### The surface energy of MgO (rock salt) as a function of the thickness of a film with (001) faces

The question is at which thickness of a film with (001) faces the surface energy of MgO (rock salt) reaches 0.708 J/m², to within 0.001 J/m². Calculations with MACE at the MACE-MPA-0 level are used to answer it. Calculations are, however, available only at 6.3, 8.4, 10.5 and 12.6 Å, so the answer must be drawn from these settings alone.

The first run, at 8.4 Å, gives 0.741 J/m². The result lies above the target, but one run cannot indicate the direction to move. A second run at 10.5 Å gives 0.708 J/m². This agrees with the target of 0.708 J/m² to within the tolerance, and the search ends after two runs.